# Exercise: choosing from crystals that contain sodium by density

The exercise asked which of 10 crystals that contain sodium had a density of 5.417 g/cm³, within 0.100 g/cm³. The density was calculated with PET-OMAD-S in UPET 0.3.1, one candidate at a time.

The table below listed the candidates with their mean atomic mass, which was known before the search began.

| candidate | structure | mean atomic mass (u) |
|---|---|---|
| Na2AuP | Cmcm | 68.5 |
| NaAgCl2 | P-3m1 | 50.4 |
| KNaO | half-Heusler | 26.0 |
| NaZn2 | cubic Laves | 51.2 |
| Na2HF | P4/mmm | 16.5 |
| Na3P | P6_3/mmc | 25.0 |
| NaLiSe2 | P6_3/mmc | 47.0 |
| NaHg2 | P6/mmm | 141.4 |
| K4NaCl5 | Immm | 35.7 |
| NaInS2 | R-3m | 50.5 |

Among crystals that contain sodium, earlier results showed that the density was mostly higher where the mean atomic mass was higher. The search followed this trend.

1. The first candidate was Na2HF, whose density came out as 2.099 g/cm³.
2. Since the value was below the target, the search moved to a higher mean atomic mass with Na2AuP, at 68.5 u, which gave 5.386 g/cm³.

This crystal fell within the tolerance, so the search was complete after two runs.